Which biaxial strain in its plane gives MoS2 (single layer) a maximum zone-centre phonon frequency without LO shift of 457.4 cm⁻¹, to within 0.9 cm⁻¹? We find out by calculating with r2SCAN in VASP. We can only run calculations at -1.2, 0, +1.2 and +2.4 %, so those are the settings we have to work with.

We start at 0 % and get 469.7 cm⁻¹. We need a lower value but can't tell the direction from one run, so we check +2.4 %. It gives 457.6 cm⁻¹. That is within the tolerance, so we stop here after two runs.